The density of states near the Fermi level of crystals of four elements: a screening study

Calculations with rSCAN in Quantum ESPRESSO 7.5 are made one candidate at a time to find which of 11 crystals of four elements has a density of states near the Fermi level of 0.80 states/eV per atom, within 0.02 states/eV per atom. The geometries used here had been relaxed with r2SCAN.

Known values of mean atomic mass for all candidates are given below.

```
candidate           mean atomic mass (u)
TaAlNiRu (P4mm)                     91.9
Ta2NbRu4W (P4mm)                   130.4
PtIrWMo (Pmm2)                     166.8
TiTaNbMo3 (Cmm2)                   101.6
Ba2TiNbO6 (P4/mmm)                  51.1
TiTaMoSi6 (P2)                      54.8
TaCrAlC (P-3m1)                     68.0
PtIrRuW (Pmm2)                     168.1
KWN2F (P4/mmm)                      54.0
TiNbCN (P4/mmm)                     41.7
TiTaNb2C4 (P2/m)                    57.8
```

Among crystals of four elements, those with a higher mean atomic mass have mostly had a higher density of states near the Fermi level in earlier results, and the search uses this as a guide. For TiTaNb2C4, the first candidate, the density of states near the Fermi level comes out as 0.34 states/eV per atom. With the result too low, the search turns to a higher mean atomic mass. Ta2NbRu4W, with 130.4 u, gives 0.89 states/eV per atom. This is above the target, so the next candidate has a lower mean atomic mass: TiTaNbMo3, with a mean atomic mass of 101.6 u. It gives 0.91 states/eV per atom. With TiTaNbMo3, the result moved away from the target instead of toward it. The mean atomic mass evidently does not account for everything, and the search continues. Since the value exceeds the target, a crystal with a lower mean atomic mass is chosen next. This is TaAlNiRu, at 91.9 u, which gives 0.81 states/eV per atom. This lies inside the tolerance, which identifies this crystal as the one sought.